## Adjusting pressure to set the density of MoSnO4F2 (Pmmm)

Calculations with PET-MAD-S 1.6 in UPET were used to find the pressure at which the density of MoSnO4F2 (Pmmm) came to 4.38 g/cm³, to within 0.01 g/cm³. Runs were available for 0, 2, 4 and 6 GPa, and only for these.

The first run, at 0 GPa, gave 4.34 g/cm³. The value so far was too low. Because pressure raises the density, the next run used 2 GPa, which gave 4.40 g/cm³. Between the neighbouring settings 0 GPa and 2 GPa, the results bracketed the target of 4.38 g/cm³, yet neither lay within the tolerance. The nearer of the two was 2 GPa, at 4.40 g/cm³. Interpolating in a straight line gave about 1.3 GPa for the target.